For Ge (P6_3/mmc), the thickness of a hydrogen-capped film with (11-20) faces was sought at which the electron affinity equalled 3.05 eV to within 0.03 eV. All runs used PBEsol in GPAW. Only the settings 4, 6, 8 and 10 Å were available for runs.

At 10 Å, the initial run yielded 3.38 eV. The search started from an end setting, where the value was found to be too high. This left settings on one side only. 6 Å followed and yielded 3.06 eV. The tolerance was met, and the search ended here.